### Exercise: finding a target shear modulus among crystals that contain platinum

Among 10 crystals that contain platinum, which one has a shear modulus of 69.2 GPa, to within 2.0 GPa? Each candidate is calculated in turn with SevenNet-l3i5, using SevenNet.

For each candidate the formation energy is known from earlier work, and the values are shown below.

```
candidate          formation energy (eV/atom)
NiPtGe (P6_3/mmc)                       -0.33
Fe2Pd3Pt3 (Fmm2)                        -0.11
AuPtGe2 (Pnnm)                          -0.23
FeNi2Pt (Pmmm)                          -0.10
NiPdPt4Ge3 (Pm)                         -0.40
Ni3PtGe4 (Pm)                           -0.37
PdPtTe4 (C2/m)                          -0.39
Ga2Cd3Pt3 (Pmm2)                        -0.29
MnNi6Pt (P4/mmm)                        -0.07
Al4CoNiPt2 (Pm)                         -0.81
```

To guide the choice, we rely on earlier results for crystals that contain platinum: where the formation energy is higher, the shear modulus is mostly higher as well.

For MnNi6Pt, the first candidate, the calculated shear modulus is 73.4 GPa.

To bring the value down, we pick a crystal with a lower formation energy: Fe2Pd3Pt3, at -0.11 eV/atom. This gives 47.7 GPa.

To bring the value up, we pick a crystal with a higher formation energy: FeNi2Pt, at -0.10 eV/atom. This gives 61.3 GPa.

After three runs, the search stops without a match. Judging by the results so far and the rule that guided the search, the crystal we want should have a formation energy between -0.10 eV/atom and -0.07 eV/atom, but none of the untried candidates falls in that range. The closest result was that of MnNi6Pt, at 73.4 GPa.